# Which pressure gives KCdI3 (cubic perovskite) the density we want

The task is to find the pressure at which KCdI3 (cubic perovskite) has a density of 5.190 g/cm³, within 0.040 g/cm³. I use CHGNet 0.3.0 calculations in the chgnet package for it. The available runs cover 0, 2, 4, 6 and 8 GPa, with nothing in between.

At 0 GPa, the first run comes out at 4.087 g/cm³. The value so far is too low. Since pressure raises the density, I move to 2 GPa, which gives 4.436 g/cm³. From the last two runs, a linear estimate gives about 6.3 GPa. The nearest available setting is 6 GPa, and there I get 5.064 g/cm³. Since the last step goes the right way without getting there, I try 8 GPa, further on, and get 5.282 g/cm³. Although 5.190 g/cm³ falls between the results for the neighbouring settings 6 GPa and 8 GPa, neither of them comes within the tolerance, so the search ends without a match. Of the two, 8 GPa comes closest with 5.282 g/cm³, and interpolating linearly between them puts the target near 7.2 GPa.